Which of 14 crystals of space group P4/mmm has a volume per atom of 12.00 Å³, within 0.70 Å³? We calculate the volume per atom one candidate at a time with PET-OMat-S in UPET 0.3.1.

For each candidate, the mean atomic mass is already available, as shown in the following table.

| candidate | mean atomic mass (u) |
|---|---|
| BeFeNi2 | 45.6 |
| HfTaN2 | 96.9 |
| LaScAl2O6 | 33.4 |
| SrCaAl2O6 | 27.8 |
| NbV3N4 | 37.7 |
| FeNi2Pd | 69.9 |
| La2ZnRh | 111.5 |
| KLaSn2O6 | 51.1 |
| SrHfBiSb5 | 135.5 |
| CdSnO2 | 65.8 |
| K2SnPbI6 | 116.6 |
| Fe2CoNi5 | 58.0 |
| Ti2PtRh | 98.4 |
| Ga2CuPt | 99.5 |

Among crystals of space group P4/mmm, a higher mean atomic mass has mostly gone with a larger volume per atom in earlier results, which helped direct the search. We begin with LaScAl2O6, which gives 10.38 Å³. The result is below the target, so NbV3N4, with a higher mean atomic mass of 37.7 u, is calculated next and gives 9.50 Å³. With NbV3N4, the result moves away from the target despite the rule of thumb, so the mean atomic mass is not the only factor. The search goes on. Since the result lies below the target, we turn to a crystal with a higher mean atomic mass, namely BeFeNi2 (45.6 u), which yields 10.05 Å³. A straight line through the last two results puts the target at a mean atomic mass of about 73.6 u. Of the remaining candidates, FeNi2Pd comes closest (69.9 u), and it gives 12.29 Å³. This is the crystal that was sought, and the search ends here.